**Finding the pressure at which Mg3Sb2 (P-3m1) reaches a chosen maximum zone-centre phonon frequency without LO shift**

Calculations with PET-OMAD-S in UPET are used to find out which pressure brings the maximum zone-centre phonon frequency without LO shift of Mg3Sb2 (P-3m1) to 254 cm⁻¹, to within 1 cm⁻¹. No settings other than 0, 1, 2 and 3 GPa can be used in the calculations.

A first run is made at 0 GPa, and it gives 243 cm⁻¹. Since the first result was too low and it came from the setting at the very end of the range, the search had to move in the only direction left. This led to 1 GPa, which gave 247 cm⁻¹.

Following a straight line through the last two points, the target should be reached at about 2.8 GPa. At 3 GPa, the closest setting available, the result is 261 cm⁻¹. From the last two runs, a straight line would reach the target near 2.0 GPa. Since the nearest available setting is 2 GPa, the next run uses it and gives 254 cm⁻¹. This meets the target of 254 cm⁻¹ within the tolerance, and the search ends.